Which of 10 crystals that contain aluminium has an elastic constant C13 of 24.91 GPa, within 2.00 GPa? We answer this by calculating the elastic constant C13 with PET-OMat-S in UPET, one candidate after the other.

Earlier calculations have already provided the formation energy of these candidates. They are listed here.

```
candidate   structure  formation energy (eV/atom)
Al2CuAsSe2      I-4m2                      -0.567
Sc2AlGaN4         R3m                      -1.254
Al4CoNi2Ag     P4/mmm                      -0.438
TiTaAl3Ni3        R3m                      -0.408
Al2GaCu2         P3m1                      -0.131
AlIn5P6          P3m1                      -0.282
TiAl3Co          P3m1                      -0.289
YAl3NiPd     P6_3/mmc                      -0.728
Al3BiSbAs        P3m1                      -0.126
Al3SbPN          P3m1                      -0.305
```

Among crystals that contain aluminium, a higher formation energy has mostly gone with a lower elastic constant C13 in earlier results, and the search uses this to choose the next candidate.

The first candidate is Al4CoNi2Ag, and its elastic constant C13 comes out as 130.51 GPa. The result is above the target. We move to a crystal with a higher formation energy, Al3BiSbAs at -0.126 eV/atom, and obtain 24.15 GPa. This is the crystal the search was looking for.